# Adjusting share of Cd replaced by Ca to reach a target formation energy for ZnCd3O4 (P-43m)

This section determines the share of Cd replaced by Ca for which the formation energy of ZnCd3O4 (P-43m) is -1.270 eV/atom within 0.090 eV/atom. All runs use PBE in GPAW 26.7.0. Runs are available at 0, 33.3, 66.7 and 100 % and at no intermediate or further settings.

At 33.3 %, the first calculation gives -1.534 eV/atom. Because the value is too low and one point does not give the direction, the next run is at 100 %. The result is -2.378 eV/atom. A straight line through the last two runs reaches the target at about 12 %. The nearest available setting is 0 %, which gives -1.084 eV/atom. The results for the neighbouring settings 0 % and 33.3 % enclose -1.270 eV/atom, but both miss it by more than the tolerance. The search therefore finds no suitable setting. The closest value is -1.084 eV/atom for 0 %, and a straight line between the two results gives about 14 %.